Finding the biaxial strain in the (100) plane that gives Rb2Au2I5Cl (Cm) a chosen minimum direct gap

Here we search for the biaxial strain in the (100) plane that brings the minimum direct gap of Rb2Au2I5Cl (Cm) to 0.59 eV, to within 0.01 eV. Each trial is a calculation with r2SCAN in GPAW 26.7.0. Only -3, -2, -1 and 0 % are available as settings for the runs, and any answer must be chosen from among them.

The first run is made at 0 % and gives a value of 0.78 eV. Since the first run sat at the edge of the available settings and its value was too high, all remaining candidates lie on one side. Of these, −2 % comes next, and it gives 0.59 eV. The result lies within the tolerance, which means the search is finished. Reaching 0.59 eV took two runs.